This memo describes a search for the pressure at which Ta2NbCo9 (P4/mmm) has a mean nearest-neighbour distance of 2.5328 Å, with a tolerance of 0.0020 Å. The calculations use PBE in Quantum ESPRESSO 7.5. Calculations are available only at the following settings: 0, 5, 10 and 15 GPa.

The search begins at 0 GPa, which gives 2.5660 Å. At this stage the result is too high. It is known that pressure usually brings the atoms closer together. The search therefore moves to 5 GPa, where the value is 2.5489 Å. The linear estimate based on the last two runs is approximately 9.7 GPa. The closest setting that can be used is 10 GPa, and it yields 2.5340 Å. The result is close enough to the target, and the search stops after three runs.